**Choice of strain along [0001] under uniaxial stress for a set uniaxial stress of ScAlO3 (R32)**

Which strain along [0001] under uniaxial stress gives ScAlO3 (R32) a uniaxial stress of -2.561 GPa? The tolerance is 0.600 GPa. Runs with rigid-ion Morse in LAMMPS settle this. Each run must use one of the settings -2, -1, +1 and +2 %.

The first run, at -2 %, gives -5.783 GPa. It is known that more stretching needs more tensile stress. The value reached so far is too low. The next run therefore uses +1 %. Its result is 2.916 GPa.

Drawing a straight line through the last two results gives about -0.9 %. The closest setting available is -1 %. It yields -2.910 GPa. This is close enough to the target. No further runs are needed.